Target: a minimum optical phonon frequency of 319.7 cm⁻¹ for Al2CO (P-6m2), within 0.5 cm⁻¹. Setting: pressure. Method: LDA in CP2K 2026.2. Calculations are available only at 0, 3, 6 and 9 GPa.

The first run, at 3 GPa, gives 315.9 cm⁻¹. This falls short of the target. A single run gives no direction. At 9 GPa, the result is 322.8 cm⁻¹. The last two runs suggest, by a straight line, about 6.3 GPa. The closest setting we can use is 6 GPa. It yields 319.6 cm⁻¹. It matches the target of 319.7 cm⁻¹ within the tolerance. No further runs are needed.

Below, the runs appear in the order in which they were carried out.

| pressure (GPa) | min. optical phonon at Γ (cm⁻¹) |
|---|---|
| 3 | 315.9 |
| 9 | 322.8 |
| 6 | 319.6 |